**Finding the biaxial strain in the (0001) plane at which MgCl2 (CdI2 type) has the required volume per atom**

This section looks for the biaxial strain in the (0001) plane at which the volume per atom of MgCl2 (CdI2 type) is 22.76 Å³, within 0.02 Å³. All runs use rVV10 in the unnamed plane-wave code. Calculations can be carried out only at the following settings: 0, +0.5, +1 and +1.5 %.

The search starts at +0.5 %, which gives 22.48 Å³. It is known that stretching a crystal usually gives it more volume. With the current value too low, the search moves to +1 %, and the run returns 22.63 Å³.

From a linear estimate through the last two runs, the target lies near +1.43 %. The run at +1.5 %, the closest available, gives 22.77 Å³. The search is complete, since this value is within the tolerance.